I wanted to find the share of Ge replaced by Sn at which the lattice parameter c of SiGe3 (R3m) reaches 7.650 Å, within 0.030 Å, using GFN1-xTB calculations in tblite 0.8.0. In this setup, runs are possible only at 0, 33.3, 66.7, 83.3 and 100 %.

At 0 %, the first result was 7.037 Å.

Because the first result was too low at the extreme setting, only one side of the range is left to search. I took 66.7 % next and obtained 7.399 Å.

I continued in the same direction to 83.3 %, since the previous step had not gone far enough. It gave 7.495 Å.

That moved toward the target but fell short. Going further, to 100 %, gave 7.645 Å.

The result lies within the tolerance of the target, so no further runs are needed.